What biaxial strain in the (001) plane puts the density of AlGa6InN8 (P-42m) at 6.069 g/cm³? Within 0.010 g/cm³ is good enough. We try settings one by one with MACE-MPA-0+D3(BJ) in MACE. The choices are -2.4, -1.2, 0, +1.2 and +2.4 %. Those are the only settings we can run.

The first run is at 0 %, and it gives 5.939 g/cm³. So far the value is too low. We know that stretching a crystal usually lowers its density. So the next setting is −2.4 %. It gives 6.072 g/cm³. Close enough to 6.069 g/cm³. We can stop.